The biaxial strain in the (001) plane is sought at which Zr3TiPt4Si4 (Pm) has a density of 10.377 g/cm³ within 0.020 g/cm³. Each run is an r2SCAN calculation in the unnamed plane-wave code. The accessible settings are limited to -1, 0, +1 and +2 %.

Starting at 0 % gives 10.522 g/cm³.

With the value too high and given that stretching a crystal usually lowers its density, the next run uses +1 %. It gives 10.387 g/cm³. The result is within the tolerance, so the search stops here, after two runs.